The task is to find the biaxial strain in the (110) plane at which HfPtSi (half-Heusler) has a volume per atom of 18.77 Å³, to within 0.03 Å³. The calculations use PET-MAD-S 1.6 in UPET 0.3.1. Only the following settings are available for runs: -1, 0, +1 and +2 %.

At 0 %, the starting point, the result is 18.59 Å³. Because stretching a crystal usually gives it more volume, a result that is too low points toward +2 %. Running at +2 %, we obtain 18.98 Å³. From a straight line through the last two points we estimate +0.9 %. The closest setting available is +1 %, giving 18.79 Å³. We have reached the target of 18.77 Å³ within the tolerance, which ends the search.